Number of layers as a handle on the electron affinity of ZnCd3Se4 (I-42m)

Here's the question: at which number of layers does the electron affinity of ZnCd3Se4 (I-42m) reach 4.7 eV, to within 0.1 eV? We answer it with LDA calculations in CP2K. These calculations start from structures relaxed earlier with another method, namely PBE+D3(BJ). Before guessing, remember that the setting can only be 1, 2, 3 and 5 layers, because those are the runs we are able to do.

Our first run is at 5 layers, and it returns 5.1 eV.

Look at where we started: an end of the range, and the value was already too high. Only one direction is left, so we go to 2 layers, which gives 4.7 eV.

Here the result is inside the tolerance, and the search is done after two runs.